Using r2SCAN in the unnamed code, I searched for the biaxial strain in the (001) plane that brings the volume per atom of Rb4Ni3Pd3S8 (C2) to 24.35 Å³, within 0.04 Å³. The available settings are -1, 0, +1 and +2 %. No runs are possible between or beyond these values.

I started at 0 %, which gave 23.74 Å³. The value so far is too low. Since stretching a crystal usually gives it more volume, I moved to +2 %, which gave 24.34 Å³. Since this lies within the tolerance, no further runs were needed. The search took two runs in total.